We're looking through 10 crystals of space group Pm-3 for a maximum zone-centre phonon frequency without LO shift of 217.9 cm⁻¹, with a tolerance of 2.0 cm⁻¹. The maximum zone-centre phonon frequency without LO shift of each candidate is calculated with SevenNet-0 in SevenNet 0.13.0 as we go. Here is the volume per atom for every candidate, taken from earlier calculations:

| candidate | volume per atom (Å³) |
|---|---|
| Nb6GaPb | 18.458 |
| Zr6ZnPt | 20.515 |
| Zr6ZnPd | 20.783 |
| Zr6ZnCu | 20.702 |
| V6SnPb | 15.539 |
| Zr6ZnCo | 20.156 |
| V6SnSb | 15.177 |
| Nb6GaPt | 17.637 |
| V6GeSn | 14.421 |
| AlPtMo6 | 15.634 |

Here is what guides the choice: among crystals of space group Pm-3, a larger volume per atom mostly goes with a lower maximum zone-centre phonon frequency without LO shift, going by earlier results.

First up is Zr6ZnCu, at 182.9 cm⁻¹. The result lies below the target. The next candidate therefore has a smaller volume per atom, namely Nb6GaPt at 17.637 Å³, and gives 185.4 cm⁻¹. This undershoots. The search turns to V6SnSb, whose volume per atom is smaller at 15.177 Å³. The result is 217.7 cm⁻¹. So the search is over, since this crystal is the one being looked for.